# Screening of crystals of two elements for a target band gap

This record covers a search among 11 crystals of two elements for a band gap of 2.929 eV within 0.200 eV. The band gap of each candidate was calculated individually, using MGGAC in VASP 6.6.1. All calculations used structures previously relaxed at the r2SCAN+D3(BJ) level.

The mean atomic mass of each candidate was already known and is listed below.

| candidate | structure | mean atomic mass (u) |
|---|---|---|
| InTe | P-6m2 | 121.21 |
| SnF4 | C2/c | 38.94 |
| GeF4 | C2/c | 29.72 |
| SiF4 | C2/c | 20.82 |
| Se2C | rutile | 56.65 |
| PS2 | C2/m | 31.70 |
| PbF4 | C2/c | 56.64 |
| BiS2 | C2/m | 91.03 |
| InSe | P-6m2 | 96.90 |
| AuCl3 | P2_1/c | 75.83 |
| SeO2 | Aea2 | 36.99 |

Previous results for crystals of two elements had shown that a higher mean atomic mass was mostly accompanied by a smaller band gap, and the next pick was based on this. The initial candidate, SnF4, yielded a band gap of 4.594 eV. With the result too high, the search moved to a higher mean atomic mass: Se2C (56.65 u), which gave 2.791 eV. The result met the target of 2.929 eV within the tolerance, so this was the crystal being sought.